### Biaxial strain in the (001) plane needed for a given density in BaSnO3 (cubic perovskite)

Calculations with PBEsol, run in VASP, were used to find the biaxial strain in the (001) plane that brings the density of BaSnO3 (cubic perovskite) to 7.487 g/cm³, allowing a deviation of 0.020 g/cm³. Calculations for this entry are available only at -3, -2, -1 and 0 %.

At 0 %, the starting point, the calculation yields 7.194 g/cm³. So far the result is too low. It is known that stretching a crystal usually lowers its density, so -2 % is the natural next step, and it gives 7.396 g/cm³. A straight line through the last two runs reaches the target at about -2.9 %. The nearest available setting is -3 %, which gives 7.498 g/cm³. With this the result falls inside the tolerance, so no further runs are needed.